Which of 15 crystals that contain silicon has an effective hole mass of 1.8 mₑ, within 0.1 mₑ? Runs with PBEsol in the unnamed code test one candidate at a time. For each candidate, earlier calculations provide the band gap. These values are listed below.

| candidate | structure | band gap (eV) |
|---|---|---|
| Si3GePb2C6 | P31m | 1.2 |
| CaZnSi2O6 | C2/c | 4.1 |
| MgZnSi2O6 | I222 | 4.0 |
| Si13C | R3 | 0.6 |
| Hf2SiSnO8 | Cmm2 | 2.9 |
| SiCO4 | P2_1 | 6.3 |
| Zr2TiSiO8 | Cmm2 | 2.2 |
| ZrSiC2 | Cm | 0.4 |
| La2Si2O7 | P2_1/m | 4.9 |
| Si3N4 | P6_3/m | 4.2 |
| Sr3Si2Sb4 | C2/c | 0.4 |
| HfTiSiGeO8 | Pm | 1.9 |
| GaCuSiSe4 | I-4 | 1.4 |
| Si2CN4 | P2_1/m | 2.0 |
| Si13Ge | R3 | 0.5 |

Earlier data on crystals that contain silicon: band gap and effective hole mass mostly rise together. So a larger band gap points to a larger effective hole mass. This guides the selection.

1. SiCO4 is calculated first. The effective hole mass is 2.6 mₑ.
2. Above the target. Next candidate: La2Si2O7, with a smaller band gap of 4.9 eV. Result: 1.8 mₑ.

It meets the target of 1.8 mₑ within the tolerance. The search stops after two runs.